Selecting among crystals of space group Pmm2 by band gap

Calculations with r2SCAN in the unnamed code are used to find, among 11 crystals of space group Pmm2, one whose band gap is 2.2 eV within 0.1 eV. Candidates are taken one at a time.

The table below gives the mean nearest-neighbour distance of each candidate, taken from earlier calculations.

| candidate | mean nearest-neighbour distance (Å) |
|---|---|
| Co2PdRuSi8 | 2.3177 |
| AlInSbAs | 2.5898 |
| MgZn2S3 | 2.3553 |
| WMo | 2.7348 |
| WMoC2 | 2.1917 |
| InCuAg2 | 2.8194 |
| NiIrSi2 | 2.3540 |
| TaPb2BiO6 | 2.0817 |
| Ga6Sb3AsP2 | 2.5010 |
| Sr4ZrHfTi2O12 | 2.0745 |
| LaNbPb2O6 | 2.0807 |

For crystals of space group Pmm2, previous results indicate that the mean nearest-neighbour distance and the band gap tend to move in opposite directions, a larger mean nearest-neighbour distance mostly accompanying a smaller band gap. The next candidate is chosen with this in mind. The search starts with WMoC2, which gives 0.0 eV. That falls short, so the next candidate is Sr4ZrHfTi2O12, with a smaller mean nearest-neighbour distance of 2.0745 Å. The calculation gives 3.2 eV. The last two results, taken on a straight line, point to a mean nearest-neighbour distance of about 2.1111 Å. Of those still untried, TaPb2BiO6 (2.0817 Å) lies closest, and it gives 1.8 eV. This is too low, so the next candidate has a smaller mean nearest-neighbour distance: LaNbPb2O6, with 2.0807 Å. It gives 2.2 eV. The search therefore ends here, after four runs, with this crystal as the answer.